# Choosing the pressure for a desired volume per atom in Nb5Mn5Si6 (P31m)

Using PET-OMat-S as run in UPET 0.3.1, calculations are performed for Nb5Mn5Si6 (P31m) at several values of the pressure until its volume per atom lies within 0.03 Å³ of 14.33 Å³. It should be kept in mind that the runs are restricted to the settings 0, 2, 4 and 6 GPa.

The first calculation, at 0 GPa, gives 14.49 Å³. Pressure lowers the volume per atom, as is known from physics. With the current value too high, this fixes the side on which the next setting lies, and 4 GPa was therefore run. Its result was 14.15 Å³. Drawing a straight line through the last two runs places the target near 1.9 GPa. The closest setting that can be used is 2 GPa, and there the result is 14.31 Å³. The value now agrees with the target of 14.33 Å³ within the tolerance, and the search is complete after three runs.